This section searches for the thickness of a film with (11-20) faces at which CdGeN2 (P3m1) has a surface energy of 0.608 J/m², within 0.010 J/m². The runs use PET-OMAD-S in UPET 0.3.1. No values are stored for settings other than 4.9, 6.6, 8.2 and 9.8 Å.

The first run, at 4.9 Å, gives 0.887 J/m². Starting from an end of the range produced a value that was too high, so all remaining candidates lie on one side. Next in line is 8.2 Å, with a result of 0.668 J/m². Moving the same way, only further, the next run is at 9.8 Å and gives 0.610 J/m². That result is close enough to 0.608 J/m², and the search stops after three runs.